To find the strain along [001] under uniaxial stress at which GaIn4P5 (Imm2) has a volume per atom of 24.085 Å³ (within 0.010 Å³), I ran a series of PBEsol calculations in VASP 6.6.1. Please keep in mind that only -3.6, -2.4, -1.2 and 0 % can be computed. Intermediate settings are not accessible.

At -3.6 %, the calculation gives 23.996 Å³. At this point the result is too low. It is known that stretching a crystal usually gives it more volume, so the search moves to -1.2 %. This gives 24.167 Å³. Drawing a straight line through the two most recent points puts the target near -2.4 %, so the next run is at -2.4 %, the closest setting available, and it yields 24.082 Å³. With the result inside the tolerance, the search stops at this point.

The table that follows lists each of the runs described above, in the order in which they were carried out.

```
strain (%)	volume per atom (Å³)
-3.6	23.996
-1.2	24.167
-2.4	24.082
```